**Matching a wanted substitution energy among bismuth-doped crystals**

Which of 8 bismuth-doped crystals has a substitution energy of 6.5 eV, within 0.2 eV? To answer this, the candidates are calculated one at a time with rev-vdW-DF2 in VASP 6.6.1. Below, the change in volume per atom of each candidate is given. All values stem from earlier calculations.

\begin{tabular}{lrrr}
\hline
candidate & crystal structure & defect & change in volume (\%) \\
\hline
ZnPbS2 & P6\_3mc & Bi-doped, cell of 32 atoms & -0.7 \\
TiPtTe2Se2 & P-3m1 & Bi-doped, cell of 24 atoms & 5.0 \\
Ge2Sn2Te3Se & Pm & Bi-doped, cell of 32 atoms & -0.7 \\
SnTeS & P3m1 & Bi-doped, cell of 24 atoms & 2.0 \\
WMo3S8 & Imm2 & Bi-doped, cell of 24 atoms & 5.3 \\
GaIn3Te2Se2 & P3m1 & Bi-doped, cell of 32 atoms & -0.3 \\
TiMoTe2S2 & P3m1 & Bi-doped, cell of 24 atoms & 3.9 \\
GaGe2SbTe5 & P3m1 & Bi-doped, cell of 36 atoms & 0.7 \\
\hline
\end{tabular}

The choice is guided by earlier results. For bismuth-doped crystals, those with a larger change in volume per atom mostly show a higher substitution energy.

First, Bi-doped SnTeS is calculated. The result is -0.2 eV. This is too low. So the next candidate should have a larger change in volume per atom. It is Bi-doped WMo3S8, with a change in volume per atom of 5.3 %. It gives 6.4 eV. So this crystal meets the target of 6.5 eV. The search stops.